# Tuning the mean nearest-neighbour distance of AlNi2W (Heusler) by pressure

The aim is to find the pressure at which the mean nearest-neighbour distance of AlNi2W (Heusler) reaches 2.504 Å, within 0.003 Å. This is determined from PBEsol calculations in VASP 6.6.1. The available settings are limited to 0, 4, 8, 12 and 16 GPa.

The first run, at 0 GPa, gives 2.533 Å. So far the result is too high. It is known that pressure usually brings the atoms closer together. This points to 4 GPa as the next setting, and it gives 2.519 Å. A linear estimate based on the last two runs gives roughly 8.3 GPa. The next run uses 8 GPa, nearest to that, and yields 2.506 Å. With this result the target of 2.504 Å is met within the tolerance, after three runs in total.